**Search over biaxial strain in the (0001) plane for a target in-plane stress in Si3Ge (R3m)**

Which biaxial strain in the (0001) plane gives Si3Ge (R3m) an in-plane stress of -2.62 GPa, within 0.50 GPa? Runs with Tersoff in LAMMPS are used to find it. Runs are available only at -2.4, -1.2, +1.2 and +2.4 %.

Run one is at -2.4 % and gives -5.29 GPa.

The last result was too low. The next setting was chosen on the side indicated by a known effect. That effect is that more stretching needs more tensile stress. With -1.2 %, the value is -2.57 GPa.

The search finished after two runs. The last result is within the tolerance.

The runs, interpolated, reach exactly -2.62 GPa at about -1.22 %.